Our goal here: a band gap of 1.666 eV for Al2InN3 (P3m1), within 0.010 eV, by choosing the right strain along [1-100] under uniaxial stress. All runs are done with HSE06@PBE in GPAW. The crystal structures had been relaxed with PBEsol before these calculations. The available settings are -3, -2, -1 and 0 %. Nothing in between can be computed.

Starting at -3 %, we obtain 1.465 eV. The first run, at the outermost setting, gave a value that is too low. With that, the search can only move in one direction. Next comes -2 %, with a result of 1.528 eV.

A linear estimate from the last two runs points to about +0.2 %. We take 0 %, the closest available setting, and get 1.660 eV. That is close enough to 1.666 eV, and the search ends after three runs.